Target: film height of Sb2SeSI2 (single layer) equal to 11.157 Å within 0.030 Å, varying biaxial strain in its plane. Method PBE+D3(BJ), code Quantum ESPRESSO. The setting can only take the values -3, -1.5, 0, +1.5 and +3 %.

Starting at 0 % gives 11.287 Å. Above the target, and one run cannot tell which way to move. At +3 %: 10.986 Å. A straight-line estimate through the last two runs gives about +1.3 %. Running the nearest setting, +1.5 %, yields 11.142 Å. That is within the tolerance of the target, so the search stops here after three runs.